So for Fe2CoNi (Cm), we're looking for the pressure where the lattice parameter b comes out at 2.484 Å, within 0.002 Å. The runs are PBE, done in VASP. We can't pick any setting we like. We can run at 0, 2.5, 5 and 10 GPa, and only there.

Let's begin at 10 GPa. We get 2.466 Å. The last value was too low. We know pressure usually shortens the lattice parameters. That tells us the side to search. 2.5 GPa is next, and it gives 2.493 Å. The straight line through the last two results reaches the target near 5.0 GPa. So next is 5 GPa, the closest we have. That gives 2.484 Å. That is within the tolerance. We stop here.